Pressure as a means of setting the lattice parameter c of Zn2GeSnO6 (R3)

At what pressure does the lattice parameter c of Zn2GeSnO6 (R3) reach 13.927 Å, within 0.030 Å? We answer this with PBE calculations in GPAW. Runs are limited to 0, 4, 8, 12 and 16 GPa, and no intermediate settings are available.

Starting at 0 GPa, we obtain 14.091 Å. So far the value is too high. It is known that pressure usually shortens the lattice parameters. The search therefore moves to 4 GPa, which gives 13.907 Å. The target value is thus reached within the tolerance, and the search ends at this point.